**Finding a crystal with a target Debye temperature among crystals that contain tantalum**

Which of 14 crystals that contain tantalum has a Debye temperature of 304 K, within 20 K? We calculate the Debye temperature of one candidate at a time with PBEsol in the unnamed code. The search can draw on the mean atomic mass, known for all candidates and listed below.

```
candidate	mean atomic mass (u)
TiTaSiC3 (Imm2)	48.8
Ta3Cu2 (I4/mmm)	134.0
Ta7Ir (Pm-3)	182.4
TaNi6Si4 (P-6m2)	58.7
TaNbC2 (P-3m1)	74.5
HfTaWC3 (Imm2)	96.6
TaAl3 (I4/mmm)	65.5
Ta3Mo3C4N2 (P2)	75.6
Ti2TaNbN4 (Cmmm)	53.2
TaMo3N4 (P-6m2)	65.6
Ti2TaSi4Ge2 (C222)	59.4
TiTaAl2 (P4/mmm)	70.7
TaWN (P3m1)	126.3
Ta2BP (R-3m)	100.9
```

Earlier data on crystals that contain tantalum suggest that the mean atomic mass and the Debye temperature move apart: a higher mean atomic mass mostly comes with a lower Debye temperature. The choice of candidates follows this.

We begin with TaNbC2, which gives 581 K. Too high. We turn to Ta3Cu2, whose mean atomic mass is higher at 134.0 u, and obtain 300 K. This crystal fits the target, and the search finishes after two runs.